This section identifies a crystal among 13 crystals of space group Cm that contain nitrogen whose volume per atom equals 18.01 Å³ within 0.20 Å³. Each candidate is calculated in turn with r2SCAN+rVV10 in VASP 6.6.1.

All candidates come with a known mean atomic mass, given in the following table.

```
candidate    mean atomic mass (u)
AlBAsN                      31.68
Y2AlBN4                     33.95
AlB2SbN2                    33.06
Al2B4PN5                    16.52
Ga3In3Sb2N4                 71.10
YSc4InN6                    38.97
AlB2PN2                     17.93
AlB5PN5                     15.17
AlB2AsN2                    25.26
AlBN2                       16.45
ScAlIn2N4                   44.70
AlBSbN                      43.39
Al3GaB2N6                   21.36
```

In earlier results for crystals of space group Cm that contain nitrogen, crystals with a higher mean atomic mass mostly show a larger volume per atom. The search relies on this trend. We start with Al2B4PN5 and obtain a volume per atom of 10.21 Å³. This is too low, so we turn to a crystal with a higher mean atomic mass: Ga3In3Sb2N4, with a mean atomic mass of 71.10 u, gives 17.91 Å³. This crystal fulfils the criterion, which concludes the search.